Among 11 crystals that contain bismuth, we search for one with a mean nearest-neighbour distance of 2.121 Å within 0.040 Å, calculating each candidate separately with PET-OMat-S in UPET 0.3.1.

The table gives the known mean atomic mass of the candidates.

| candidate | structure | mean atomic mass (u) |
|---|---|---|
| SrVBi2 | I4/mmm | 139 |
| KGe2BiP4 | I-4 | 65 |
| Lu3NiPt2Bi3 | Imm2 | 178 |
| Tl2BiSbTe4 | C2/m | 156 |
| In3TlBi2Sb2 | Cm | 151 |
| SiBi7 | Pm-3m | 186 |
| GaPb2BiO6 | P4/mmm | 79 |
| NiCu4AgBi2 | Pm | 105 |
| PtBi2 | Pa-3 | 204 |
| AgBiO2 | R-3m | 87 |
| LaRu2BiO6 | R32 | 65 |

Earlier results for crystals that contain bismuth show that those with a higher mean atomic mass mostly have a larger mean nearest-neighbour distance. This guides the choice of the next candidate.

Starting with Lu3NiPt2Bi3, the calculation gives a mean nearest-neighbour distance of 2.808 Å. Too high, then. Next is AgBiO2, whose mean atomic mass of 87 u is lower, and it yields 2.155 Å. Here we have found the crystal in question, and no further run is needed.